We look for a density of 5.617 g/cm³, within 0.100 g/cm³, among 10 crystals of four elements. Each candidate gets its own PBE calculation in VASP.

Each candidate's mean atomic mass is already available. The table shows it:

| candidate | structure | mean atomic mass (u) |
|---|---|---|
| SrCaFe4As4 | Cmmm | 65.1 |
| ZrSi2GeO8 | Pm | 29.0 |
| ZrHfVO6 | P3m1 | 46.3 |
| Mg2Hg2Te3Se | Cm | 113.9 |
| Y3Sc2GaN6 | P4mm | 42.5 |
| Ti2TaNbO8 | C222 | 41.5 |
| AlGa3InSb5 | R3m | 96.0 |
| ZrTi3Si2Ge2 | Pmmm | 54.5 |
| HgPbBiAs | R3m | 172.9 |
| RbNaGeF6 | P3m1 | 32.8 |

Earlier work on crystals of four elements links mean atomic mass to density. A higher mean atomic mass mostly comes with a higher density. The choice of candidates follows this.

First comes AlGa3InSb5. The calculated density is 5.083 g/cm³. Below target. We move to a higher mean atomic mass and calculate Mg2Hg2Te3Se, at 113.9 u. This gives 5.607 g/cm³. That is within the tolerance. The answer is Mg2Hg2Te3Se, with 5.607 g/cm³.